# Search among crystals that contain iodine for a given maximum zone-centre phonon frequency without LO shift

Calculations with MACE-MPA-0 in MACE, one candidate at a time, look for a maximum zone-centre phonon frequency without LO shift of 557.3 cm⁻¹ within 20.0 cm⁻¹ among 13 crystals that contain iodine. Earlier calculations give the mean nearest-neighbour distance of each candidate:

\begin{tabular}{lrr}
\hline
candidate & structure & mean nearest-neighbour distance (Å) \\
\hline
Na6IClO2 & P4/mmm & 2.526 \\
CsCaIBr2 & Pmma & 3.126 \\
KAgIBr & R3m & 3.098 \\
Bi4SbIO4 & C2/m & 2.507 \\
KI & NiAs type & 3.611 \\
Cs3ICl2 & P-6m2 & 3.601 \\
In4Se2SI & Cm & 2.814 \\
Cs2YAuI6 & P4/mmm & 3.205 \\
Cd2AsI & R-3m & 2.928 \\
RbLuAsI & R3m & 3.065 \\
Li6IClO2 & P4/mmm & 2.167 \\
Sc2PI3 & P4/mmm & 2.837 \\
LiPb2IO6 & Fm-3m & 2.123 \\
\hline
\end{tabular}

Among crystals that contain iodine, those with a larger mean nearest-neighbour distance have mostly had a lower maximum zone-centre phonon frequency without LO shift in earlier results, which guides the search.

Starting with Cs3ICl2: maximum zone-centre phonon frequency without LO shift 148.1 cm⁻¹. Since the result falls short, the next pick has a smaller mean nearest-neighbour distance: Na6IClO2 at 2.526 Å, yielding 327.4 cm⁻¹. Below the target, so a smaller mean nearest-neighbour distance is tried next. LiPb2IO6, at 2.123 Å, gives 660.8 cm⁻¹. By a straight line through the last two results, the target lies near a mean nearest-neighbour distance of 2.248 Å. Li6IClO2, at 2.167 Å, comes nearest and gives 555.7 cm⁻¹. This crystal is the one looked for, and the search ends here.